Calculations with PBE in CP2K were used to find at which pressure the mean nearest-neighbour distance of HfN (NiAs type) came to 2.2405 Å, within 0.0020 Å. The available settings were limited to 0, 5, 10 and 15 GPa, and no runs were made at other values.

The search began at 0 GPa, where the calculation gave 2.2662 Å. 5 GPa was tried next and gave 2.2524 Å. It had been chosen because the value was too high and because pressure usually brings the atoms closer together.

A linear estimate from the last two runs gave about 9.3 GPa, and the calculation was therefore made at 10 GPa, the nearest setting, yielding 2.2396 Å. The result lay within the tolerance around the target of 2.2405 Å, so no further run was made.